**Searching among point defects in crystals that contain oxygen for a target change in volume per atom**

The task is to find, among 10 point defects in crystals that contain oxygen, a crystal whose change in volume per atom is 1.36 %, within 0.30 %. Each candidate is calculated in turn with PBEsol+D3 as implemented in SIESTA.

The distance to the site's neighbours of each candidate is known from earlier calculations and is listed in the following table.

\begin{tabular}{lrrr}
\hline
candidate & crystal structure & defect & mean distance to neighbours (Å) \\
\hline
Bi2SeO2 & I4/mmm & 25\% Ga & 1.929 \\
Ba2PbO4 & I4/mmm & 5\% Cl & 2.569 \\
LiO & P6\_3/mmc & K-doped, cell of 32 atoms & 2.277 \\
MgZnO2 & Pmn2\_1 & 12.5\% Al, +2\% biaxial strain in the (001) plane & 1.820 \\
MgZn4O5 & I-4m2 & 12.5\% Al & 1.808 \\
SrCaAu4O8 & I-4 & 12.5\% Cl & 2.365 \\
SiO2 & I-42d & Ga-doped, +1\% biaxial strain in the (001) plane, cell of 24 atoms & 1.830 \\
ZnO & wurtzite & 5.56\% N & 1.920 \\
AlInCdO4 & Imma & Ga-doped, cell of 28 atoms & 1.975 \\
Si2GeSnO8 & Cmm2 & 6.25\% H & 1.979 \\
\hline
\end{tabular}

Among point defects in crystals that contain oxygen, a larger distance to the site's neighbours has mostly gone together with a larger change in volume per atom in earlier results, and the choice of candidates is guided by this. We start with MgZnO2 with 12.5% Al, which gives 0.56 %. Since the result is too low, the next candidate should have a larger distance to the site's neighbours. We choose Ga-doped SiO2, with 1.830 Å, and obtain 1.34 %. This crystal is therefore the one that was sought, and the search ends after two runs.